We want to find the strain along [001] under uniaxial stress at which the density of HfO2 (Pca2_1) comes to 10.561 g/cm³, to within 0.007 g/cm³, using r2SCAN calculations in the unnamed code. The setup allows runs at -2.25, -1.5, -0.75 and 0 % only, and nothing in between.

Our first calculation was done at 0 %. It gives 10.471 g/cm³. Our current value was too low. Physics helps here: stretching a crystal usually lowers its density. That fixes the side of the next setting, −0.75 %, and the run there gave 10.515 g/cm³.

From a linear estimate through the last two points, the target lies near −1.53 %. We ran the closest available setting, −1.5 %, and obtained 10.559 g/cm³. This result is inside the tolerance, so the search is complete.

Here is the full list of runs described in this section, in the order in which they were carried out.

```json
[
  {"strain (%)": 0, "density (g/cm³)": 10.471},
  {"strain (%)": -0.75, "density (g/cm³)": 10.515},
  {"strain (%)": -1.5, "density (g/cm³)": 10.559}
]
```